Calculations with LAK in VASP 6.6.1 serve to establish the biaxial strain in the (0001) plane at which AlB5N6 (R32) attains a minimum direct gap of 4.465 eV, within 0.020 eV. Structural relaxation preceded the calculations and was carried out with PBE+D3(BJ). The available runs are restricted to the settings -2, -1, 0, +1 and +2 %.

The search starts at 0 %, where the result is 4.539 eV. The value is too high, but one run alone does not indicate the direction of change, so a second run follows at -1 %, giving 4.617 eV. A linear estimate from the last two runs places the target near +0.9 %. The closest setting available, +1 %, yields 4.461 eV. This meets the target within the tolerance, and the search is concluded.